Task: among 10 films that contain arsenic, identify one whose electron affinity is 3.86 eV to within 0.05 eV. The electron affinity is obtained with LDA calculations in GPAW, one crystal at a time. The crystal structures had previously been relaxed with PBEsol.

The candidates and their band gaps, as found in earlier calculations, are given in the table.

```json
[
  {"candidate": "In3Sb2As(100)", "crystal structure": "I-4m2", "film": "4.5 Å", "band gap (eV)": 0.795},
  {"candidate": "Ga3AsP2(010)", "crystal structure": "Cm", "film": "5.8 Å", "band gap (eV)": 0.297},
  {"candidate": "Ga3SbAsP(11-20)", "crystal structure": "P3m1", "film": "4.1 Å", "band gap (eV)": 1.373},
  {"candidate": "CaLiGaAs2(11-20)", "crystal structure": "P3m1", "film": "8.3 Å", "band gap (eV)": 0.547},
  {"candidate": "Al3SbAsP(010)", "crystal structure": "Cm", "film": "6.1 Å", "band gap (eV)": 0.169},
  {"candidate": "GaTlAsP(11-20)", "crystal structure": "P3m1", "film": "4.1 Å", "band gap (eV)": 1.606},
  {"candidate": "Al2InAsP2(11-20)", "crystal structure": "P3m1", "film": "6.0 Å", "band gap (eV)": 0.476},
  {"candidate": "Al4As3N(10-10)", "crystal structure": "–", "film": "14 Å, N at the surface", "band gap (eV)": 0.825},
  {"candidate": "GaIn2Sb2As(100)", "crystal structure": "Imm2", "film": "8.8 Å", "band gap (eV)": 0.759},
  {"candidate": "Ga3InSb2AsP(010)", "crystal structure": "Cm", "film": "10.5 Å", "band gap (eV)": 0.698}
]
```

Earlier results suggest that, for films that contain arsenic, a larger band gap usually comes with a smaller electron affinity, so we choose accordingly.

The calculation for Al3SbAsP(010), taken first, gives 5.30 eV.

Above target, so the next candidate has a larger band gap. This is Ga3SbAsP(11-20), at 1.373 eV, giving 4.02 eV.

From the last two results, a straight line places the target at about 1.523 eV in band gap. We take GaTlAsP(11-20) (1.606 eV) and obtain 3.89 eV.

The result agrees with the target of 3.86 eV within the tolerance, so this is the crystal sought.